Band gap of InBiO3 (Pnma) as a function of biaxial strain in the (001) plane

This entry determines the biaxial strain in the (001) plane at which InBiO3 (Pnma) attains a band gap of 2.223 eV, within a tolerance of 0.006 eV. The calculations use PBE and were run in VASP 6.6.1. Calculations can be performed only at the following settings: 0, +1, +2 and +3 %.

The search begins at 0 %, where the value obtained is 2.352 eV. A value that is too high at the extreme setting used first confines the search to one side. Accordingly, the next run is made at +2 % and gives 2.274 eV. A straight line through the last two runs reaches the target at about +3.3 %. The nearest available setting is +3 %, which gives 2.224 eV. This result agrees with the target of 2.223 eV within the tolerance, and the search ends after three runs.